# Screening crystals of three elements by maximum zone-centre phonon frequency without LO shift

Among 13 crystals of three elements, we search for a maximum zone-centre phonon frequency without LO shift of 246.1 cm⁻¹, with a tolerance of 20.0 cm⁻¹. The maximum zone-centre phonon frequency without LO shift is calculated for one candidate after another, with PBE in VASP.

Earlier calculations give the volume per atom for each candidate. They are listed in the table below.

```
candidate	structure	volume per atom (Å³)
Ga2CS	R3m	16.6
Ni2PI	P-6m2	17.1
AlInP2	P-4m2	23.4
Co2NiPt	Pmmm	12.3
Zn2SiO4	I4/mmm	9.6
Y2ZnSe4	spinel	27.4
Li8PbO6	R-3	9.5
Al2CdS4	I-4	23.3
Sc2TeO2	I4/mmm	16.5
ScAlO3	R3m	10.6
ZnHgS2	R3m	23.4
MgBe3O4	I-42m	8.1
HfTiGe2	R-3m	18.8
```

I used a trend from earlier results for crystals of three elements. In these, a larger volume per atom mostly comes with a lower maximum zone-centre phonon frequency without LO shift. The search begins with Ga2CS. Its maximum zone-centre phonon frequency without LO shift is 597.7 cm⁻¹. The value is too high, so the next crystal needs a larger volume per atom. We try Y2ZnSe4 (27.4 Å³) and get 229.2 cm⁻¹. The value is close enough to 246.1 cm⁻¹. This crystal is the answer.